**Which of the films with (010) faces has the wanted minimum direct gap**

Task: among 11 films with (010) faces, find one with a minimum direct gap of 1.436 eV, within 0.100 eV. The minimum direct gap is calculated one candidate at a time with r2SCAN in the unnamed code. Candidates and their mean nearest-neighbour distance, from earlier calculations:

| candidate | crystal structure | film | mean nearest-neighbour distance (Å) |
|---|---|---|---|
| NbVO5(010) | Cm | 9.2 Å | 1.73 |
| SrN6(010) | Fddd | 8.6 Å | 1.38 |
| MgGeP2(010) | Pna2_1 | 8.2 Å | 2.33 |
| Li3Al2GaO6(010) | C2/m | 4.3 Å | 1.85 |
| TlAgSe(010) | Pnma | 11.5 Å | 2.77 |
| Lu2Se3(010) | Immm | 5.5 Å | 2.70 |
| ZnCdTe2(010) | Cm | 8.8 Å | 2.66 |
| SrS3(010) | Aea2 | 12.1 Å | 2.31 |
| MgHgS2(010) | Cm | 6.2 Å | 2.42 |
| Ga2HgSe2(010) | – | 9 Å, Se at the surface | 2.57 |
| SrSO3(010) | P2_1/m | 13.1 Å | 1.74 |

Among films with (010) faces, those with a larger mean nearest-neighbour distance mostly have a smaller minimum direct gap, according to earlier results. The choice follows that. Starting with MgHgS2(010) gives 2.250 eV. To bring the value down, the next candidate has a larger mean nearest-neighbour distance: TlAgSe(010) (2.77 Å). It returns 1.394 eV. With this result, the crystal sought is identified.